We search 14 films that contain manganese for one with a surface energy of 1.116 J/m² within 0.060 J/m², calculating surface energy with MACE-MPA-0 in MACE for one candidate at a time. Earlier calculations give the mean nearest-neighbour distance of each candidate:

| candidate | crystal structure | film | mean nearest-neighbour distance (Å) |
|---|---|---|---|
| Mn2RuSi(110) | F-43m | 6.1 Å | 2.4791 |
| MnInNi2(110) | Heusler | 8.6 Å | 2.5463 |
| V2MnCo(110) | P4/mmm | 6.1 Å | 2.4430 |
| MnGaFeBi(100) | Pmn2_1 | 8.2 Å | 2.5723 |
| MnAlAu2(110) | Heusler | 6.8 Å | 2.7561 |
| SrMn2P2(11-20) | P-3m1 | 5.7 Å | 2.4243 |
| MnSi(001) | P2_13 | 4.5 Å | 2.3473 |
| TiMnSbAs(11-20) | P3m1 | 3.7 Å | 2.5869 |
| MnFeTe2(11-20) | P-3m1 | 4.1 Å | 2.6884 |
| MnBi(11-20) | NiAs type | 8.6 Å | 2.8469 |
| MnGe(001) | P2_13 | 4.8 Å | 2.4492 |
| MnFeB2(100) | Pmn2_1 | 8.9 Å | 1.9167 |
| MnFeNi2(110) | Pmmm | 6.3 Å | 2.4740 |
| MnP4(010) | P-1 | 5.4 Å | 2.2089 |

Candidates are ordered using a trend found earlier for films that contain manganese, in which a larger mean nearest-neighbour distance mostly goes with a lower surface energy.

Initial candidate: MnFeB2(100), with 2.770 J/m².

Since the result is too high, the next candidate has a larger mean nearest-neighbour distance. V2MnCo(110), with 2.4430 Å, gives 2.256 J/m².

This is above the target, so the next candidate has a larger mean nearest-neighbour distance: MnBi(11-20), with a mean nearest-neighbour distance of 2.8469 Å. It gives 0.814 J/m².

The last two points, taken as linear, give a mean nearest-neighbour distance of about 2.7623 Å for the target. The nearest remaining candidate, MnAlAu2(110) with 2.7561 Å, gives 0.847 J/m².

The value falls short of the target. MnFeTe2(11-20), whose mean nearest-neighbour distance is smaller at 2.6884 Å, is calculated next. It gives 0.144 J/m².

The result for MnFeTe2(11-20) moved away from the target, contrary to the rule of thumb, indicating that mean nearest-neighbour distance is not the only factor. To bring the result up, a crystal with a smaller mean nearest-neighbour distance is needed, and MnGe(001), with a mean nearest-neighbour distance of 2.4492 Å, gives 1.125 J/m².

This is the crystal that was sought, and the search ends.